This search goes through 11 films that contain gadolinium, calculating the band gap of each in turn with PBE in VASP, until one reaches 2.562 eV within 0.100 eV.

Each candidate's mean nearest-neighbour distance, known from earlier calculations, is shown in the table.

| candidate | crystal structure | film | mean nearest-neighbour distance (Å) |
|---|---|---|---|
| NaGdO2(001) | I4_1/amd | 10.6 Å | 2.303 |
| GdTl3(111) | Cu3Au type | 5.5 Å | 3.181 |
| GdVO4(110) | I4_1/amd | 7.7 Å | 1.826 |
| GdFe2Sb2(101) | I4/mmm | 7.5 Å | 2.546 |
| GdYSb2(11-20) | R-3m | 4.4 Å | 2.985 |
| GdN(001) | rock salt | 15.0 Å | 2.406 |
| GdInN2(11-20) | R-3m | 3.5 Å | 2.157 |
| GdAgS2(11-20) | R3m | 8.8 Å | 2.516 |
| Gd2O3(0001) | P-3m1 | 17.9 Å | 2.326 |
| LaGd2Se3(001) | – | 9 Å, Gd at the surface | 2.922 |
| GdYN2(001) | – | 10 Å, Y at the surface | 2.344 |

Guiding the choice is a trend from earlier results for films that contain gadolinium: those with a larger mean nearest-neighbour distance mostly have a smaller band gap.

First up: NaGdO2(001), with a band gap of 2.440 eV.

Below target, so the search moves to a smaller mean nearest-neighbour distance: GdInN2(11-20) at 2.157 Å gives 0.266 eV.

Contrary to the rule of thumb, GdInN2(11-20) takes the result away from the target, showing that mean nearest-neighbour distance is not the whole story. Searching continues. Since the result falls short of the target, GdVO4(110) follows, with a smaller mean nearest-neighbour distance of 1.826 Å, and yields 2.630 eV.

With a result matching 2.562 eV, this crystal is the one looked for. It took three runs.